### Finding the biaxial strain in the (110) plane that gives TiNbPb2O6 (P4/mmm) a target density

For TiNbPb2O6 (P4/mmm), the biaxial strain in the (110) plane giving a density of 8.499 g/cm³ within 0.020 g/cm³ is sought through PBEsol calculations in SIESTA. Within this study, simulations are restricted to 0, +1.2, +2.4 and +3.6 %.

A first calculation at 0 % returns 8.538 g/cm³.

Physical reasoning sets the next step: stretching a crystal usually lowers its density. As the value is too high, the search continues at +1.2 % and obtains 8.434 g/cm³.

Between the adjacent settings 0 % and +1.2 %, the results enclose the target of 8.499 g/cm³. Neither lies within the tolerance, however. The best available setting is 0 %, giving 8.538 g/cm³. A linear estimate puts the target at roughly +0.4 %.